Tuning the mean nearest-neighbour distance of NiSi2 (CdI2 type) by thickness of a film with (0001) faces

This study addressed the thickness of a film with (0001) faces required for a mean nearest-neighbour distance of 2.3918 Å in NiSi2 (CdI2 type), within 0.0007 Å. The mean nearest-neighbour distance was calculated with SevenNet-l3i5 using SevenNet 0.13.0. Only the settings 5.3, 10.6, 15.9 and 21.2 Å were available for the calculations.

At 21.2 Å, the initial run resulted in 2.3882 Å.

An extreme setting was used first, and its result was too low. This left settings on one side only. Of these, 10.6 Å was calculated next, with a result of 2.4001 Å.

The results at 10.6 Å and 21.2 Å bracketed the target. A run at 15.9 Å, within this interval, gave 2.3920 Å.

The search concluded at 15.9 Å, where the result of 2.3920 Å met the target, after three runs.